**Matching a required elastic constant C13 among crystals of space group I-4 that contain nitrogen**

Among 8 crystals of space group I-4 that contain nitrogen, one with an elastic constant C13 of 179.50 GPa, within 2.00 GPa, is sought. Calculations use PET-OMat-S+D3(BJ) in UPET 0.3.1, one candidate per run.

Earlier calculations give the formation energy for each candidate:

| candidate | formation energy (eV/atom) |
|---|---|
| YGa2InN4 | −0.662 |
| TiSi5N8 | −1.178 |
| ZrSi5N8 | −1.145 |
| HfSi5N8 | −1.172 |
| YScGa2N4 | −1.062 |
| Si5CN8 | −0.815 |
| YAlGa2N4 | −0.992 |
| Mg2SiSnN4 | −0.898 |

Among crystals of space group I-4 that contain nitrogen, a higher formation energy has mostly gone with a lower elastic constant C13 in earlier results. The search uses this to choose candidates.

Starting with HfSi5N8, the calculated elastic constant C13 is 181.95 GPa. The value is too high. ZrSi5N8, whose formation energy is higher at −1.145 eV/atom, gives 180.31 GPa. The target is met within the tolerance, and this crystal ends the search.